Locating the pressure at which NiSi (Pnma) reaches a target density

We want to find the pressure at which NiSi (Pnma) has a density of 6.152 g/cm³, give or take 0.010 g/cm³. The runs use r2SCAN in GPAW. Keep in mind that calculations can be run only at 0, 2, 4, 6 and 8 GPa, so the answer has to be one of these settings.

The first run, at 2 GPa, gives 6.088 g/cm³. The result so far is too low, and pressure raises the density. On that basis the search continues with 4 GPa, which returns 6.152 g/cm³. That is close enough to the target of 6.152 g/cm³, and the search stops after two runs.